To find the crystal among 11 crystals that contain chlorine whose density of states near the Fermi level is 0.643 states/eV per atom, within 0.020 states/eV per atom, the candidates were calculated one by one with SIESTA at the AM05 level.

The following table summarises the mean nearest-neighbour distance of each candidate as known from earlier calculations.

<table>
<tr><th>candidate</th><th>structure</th><th>mean nearest-neighbour distance (Å)</th></tr>
<tr><td>V2Sb2P3Cl3</td><td>Pmm2</td><td>2.39</td></tr>
<tr><td>MgZr2As3Cl</td><td>P4/mmm</td><td>2.64</td></tr>
<tr><td>SnPbSbCl</td><td>Amm2</td><td>3.02</td></tr>
<tr><td>Mn2NCl</td><td>P3m1</td><td>1.95</td></tr>
<tr><td>Cd2SbCl</td><td>R-3m</td><td>2.94</td></tr>
<tr><td>Ni2NCl</td><td>P3m1</td><td>1.91</td></tr>
<tr><td>GeSnSbCl</td><td>Amm2</td><td>2.92</td></tr>
<tr><td>Cd2AsCl</td><td>R-3m</td><td>2.79</td></tr>
<tr><td>K2FeCuCl6</td><td>P4/mmm</td><td>2.58</td></tr>
<tr><td>Cd2PCl</td><td>R-3m</td><td>2.72</td></tr>
<tr><td>Co2NCl</td><td>P3m1</td><td>1.90</td></tr>
</table>

The choice of candidates was guided by earlier results for crystals that contain chlorine, which show that those with a larger mean nearest-neighbour distance mostly have a lower density of states near the Fermi level. The search begins with Ni2NCl, for which the calculation gives 0.803 states/eV per atom. As this is too high, a crystal with a larger mean nearest-neighbour distance was needed, so Mn2NCl (mean nearest-neighbour distance of 1.95 Å) came next and gave 0.801 states/eV per atom. This is too high, so the next candidate should have a larger mean nearest-neighbour distance: V2Sb2P3Cl3, with a mean nearest-neighbour distance of 2.39 Å, which gives 0.695 states/eV per atom. A straight line through the last two results puts the target at a mean nearest-neighbour distance of about 2.61 Å. Of the remaining candidates, K2FeCuCl6 comes closest with 2.58 Å, and it gives 0.539 states/eV per atom. This brings the search to an end without a result. The computed values and the rule behind the search point to a mean nearest-neighbour distance from 2.39 Å to 2.58 Å for the crystal we want, and the list of untried candidates contains nothing in that window. The closest we came was V2Sb2P3Cl3, at 0.695 states/eV per atom.